We look for a crystal among 9 crystals that contain gold whose mean nearest-neighbour distance is 2.77 Å, within 0.01 Å. The mean nearest-neighbour distance is calculated with EAM, using LAMMPS 22 Jul 2025, for one candidate after the other.

The table below lists the mean atomic mass of each candidate, which is already known.

| candidate | structure | mean atomic mass (u) |
|---|---|---|
| AlCu2Au | Heusler | 87.76 |
| AuPt | P4/nmm | 196.03 |
| AgAu2Pd2Pt | Amm2 | 151.62 |
| Fe3NiAu4 | P2/m | 126.76 |
| TiCu2Au | F-43m | 92.98 |
| CuAu3 | P4/mmm | 163.61 |
| Ni2AgAu | Pmm2 | 105.56 |
| Au3Pd | P-6m2 | 174.33 |
| AgAu | WC type | 152.42 |

The choice of candidate is guided by earlier results for crystals that contain gold, in which a higher mean atomic mass mostly came with a larger mean nearest-neighbour distance. We begin with AlCu2Au. Its mean nearest-neighbour distance comes out as 2.64 Å. Since the result is below the target, we look for a higher mean atomic mass. AgAu, at 152.42 u, gives 2.85 Å. Drawing a straight line through the previous two points, the target should be near a mean atomic mass of 127.79 u. The nearest remaining candidate is Fe3NiAu4, at 126.76 u, which gives 2.65 Å. From a linear estimate, a mean atomic mass of about 142.16 u should hit the target. Of the remaining crystals, AgAu2Pd2Pt is closest at 151.62 u, and its result is 2.78 Å. The search ends here, as this crystal matches what we were looking for.